### Target density of AlCu (Pmmn) and the corresponding biaxial strain in the (010) plane

The aim is to establish, by PET-MAD-S 1.6 calculations in UPET, the biaxial strain in the (010) plane at which the density of AlCu (Pmmn) equals 5.557 g/cm³ to within 0.005 g/cm³. The settings that can be calculated are 0, +1.2, +2.4 and +3.6 %. Values in between cannot be run.

We began at 0 %, which gives 5.657 g/cm³.

The result stands too high, and stretching a crystal usually lowers its density. On that basis +1.2 % is chosen next and gives 5.605 g/cm³.

A straight line through the last two runs reaches the target at about +2.3 %. The nearest available setting is +2.4 %, which gives 5.572 g/cm³.

The step helped but did not go far enough. The next run, at +3.6 %, gives 5.556 g/cm³.

The result is within tolerance of the target of 5.557 g/cm³, and the search closes here.

Interpolated between runs, the setting for exactly 5.557 g/cm³ is approximately +3.52 %.